# The mean nearest-neighbour distance of InAs (zinc blende) as a function of share of In replaced by B

For InAs (zinc blende), the share of In replaced by B is sought at which the mean nearest-neighbour distance equals 2.21 Å within a tolerance of 0.03 Å. The mean nearest-neighbour distance is calculated with PBEsol using Quantum ESPRESSO. Calculations are available only at 0, 25, 50, 75 and 100 %.

The search begins at 50 %, where the result is 2.27 Å. The value is higher than the target. To establish which way to proceed, a second calculation is performed at 25 %, which yields 2.33 Å. A straight line through the last two runs reaches the target at about 75 %. The nearest available setting lies at 75 %, where the result is 2.20 Å. The value is thus close enough to the target of 2.21 Å, and the search concludes.